Searching point defects in crystals that contain tungsten for a given change in volume per atom

The task in this entry is to find, among 12 point defects in crystals that contain tungsten, one whose change in volume per atom is 1.520 % within 0.080 %. Each candidate is calculated separately with PBE+D3(BJ) in VASP. I list the distance to the site's neighbours of each candidate as found in earlier calculations.

```
candidate  crystal structure                                                              defect  mean distance to neighbours (Å)
WMoTeS3                 P3m1                                          Br-doped, cell of 24 atoms                           2.6518
WMo3TeSe7                 Cm                                           S-doped, cell of 24 atoms                           2.4090
ZrWSe2S2                P3m1                                                            12.5% Cl                           2.6170
W2Mo2TeS7               P3m1                                          Nb-doped, cell of 36 atoms                           2.4493
VWS4                   P-6m2                                           I-doped, cell of 24 atoms                           2.7412
WMoP2Cl2                P3m1                                          Se-doped, cell of 24 atoms                           2.5196
WMoS4                  P-6m2  Sb-doped, +2% biaxial strain in the (0001) plane, cell of 24 atoms                           2.5243
WSe2                P6_3/mmc                    6.25% Br, +1% biaxial strain in the (0001) plane                           2.6343
W3MoSe7S                P3m1                                          Br-doped, cell of 48 atoms                           2.6166
W2Mo2SeS7               P3m1                                          Br-doped, cell of 48 atoms                           2.6222
NbW3Se4S4               P3m1                                                             8.33% P                           2.4393
TaW3SeS7                P3m1                                                             4.76% P                           2.4581
```

For point defects in crystals that contain tungsten, earlier results show that a larger change in volume per atom mostly comes with a larger distance to the site's neighbours. This guides my choice among the candidates.

I start with ZrWSe2S2 with 12.5% Cl and obtain 0.052 %. Too low. I therefore pick I-doped VWS4, whose distance to the site's neighbours is larger at 2.7412 Å, and obtain 1.624 %. The value exceeds the target. Next comes Br-doped WMoTeS3, with a smaller distance to the site's neighbours of 2.6518 Å, and it gives 1.513 %. This crystal fits 1.520 %, and it ends the search after three runs.